Search among 13 crystals of space group P4_2/nmc for a volume per atom of 19.61 Å³ (tolerance 1.00 Å³). Each candidate run separately, PBE in the unnamed plane-wave code.

Known mean atomic mass for all candidates:

| candidate | mean atomic mass (u) |
|---|---|
| NaP2 | 28.31 |
| TlH2 | 68.80 |
| Bi2Te | 181.85 |
| TiO2 | 26.62 |
| BiBr2 | 122.93 |
| HfO2 | 70.16 |
| TeO4 | 38.32 |
| ZrO2 | 41.07 |
| CO2 | 14.67 |
| TiTe2 | 101.02 |
| PbO2 | 79.73 |
| Sr2Br | 85.05 |
| Zr2F | 67.15 |

For crystals of space group P4_2/nmc, earlier results give a trend: where the mean atomic mass is higher, the volume per atom is mostly larger. The choice of candidates follows this.

Bi2Te first. Result 37.41 Å³. Too high, so the search moves to a lower mean atomic mass. BiBr2, with 122.93 u, gives 39.94 Å³. Away from the target with BiBr2, contrary to what mean atomic mass suggested. Continuing the search. Since the result is too high, ZrO2 follows, its mean atomic mass being lower at 41.07 u. It gives 11.55 Å³. Linear estimate: mean atomic mass about 64.31 u. Closest remaining candidate Zr2F (67.15 u): 18.85 Å³. This crystal fits. No further candidates checked.